To find a crystal among 13 crystals of space group P2_12_12_1 whose band gap equals 3.2 eV within 0.1 eV, we calculated the band gap candidate by candidate using PBEsol in VASP.

The following table gives, for each candidate, the formation energy known from earlier calculations.

\begin{tabular}{lr}
\hline
candidate & formation energy (eV/atom) \\
\hline
Rb2PbO2 & -1.27 \\
SnF2 & -2.26 \\
Na2SnO2 & -1.46 \\
Ba3B2N4 & -1.07 \\
LuAgSe2 & -1.14 \\
PbF2 & -2.30 \\
NaAs & -0.36 \\
PdSeS & -0.30 \\
NbSe2F & -1.14 \\
ScAgSe2 & -1.08 \\
Ag2S & -0.03 \\
ZrHfO4 & -3.62 \\
Na2PbO2 & -1.30 \\
\hline
\end{tabular}

Earlier results for crystals of space group P2_12_12_1 show that those with a higher formation energy mostly have a smaller band gap, and this trend guided the choice among the candidates.

The search started with Rb2PbO2, whose band gap comes out as 2.4 eV. This is below the target, so we turned to a crystal with a lower formation energy, namely Na2SnO2 (-1.46 eV/atom), which gives 2.3 eV. Contrary to the rule of thumb, the result for Na2SnO2 moved away from the target, indicating that the formation energy is not the sole factor, and the search continued with the remaining candidates. As the value lies below the target, the search continued with SnF2, which has a lower formation energy of -2.26 eV/atom and gives 3.2 eV. This candidate is accordingly the crystal in question, which brought the search to an end.